Target minimum direct gap for Y3Al2GaIn2N8 (Cm), varying the strain along [100] under uniaxial stress

Target: a minimum direct gap of 1.416 eV for Y3Al2GaIn2N8 (Cm), within 0.008 eV, to be reached by adjusting the strain along [100] under uniaxial stress. Runs use LDA in CP2K 2026.2. Before these runs, all structures were relaxed using PBEsol. We can run at -2.4, -1.2, 0, +1.2 and +2.4 %, nothing in between.

At -2.4 % the result is 1.451 eV. 0 % comes next, because the first run, made at an extreme setting, gave too high a value and left settings on one side only. Result: 1.391 eV. By a straight line through the last two points, the target lies at about -1.0 %. The run at -1.2 %, the closest setting available, gives 1.420 eV. This is within the tolerance, so the search ends.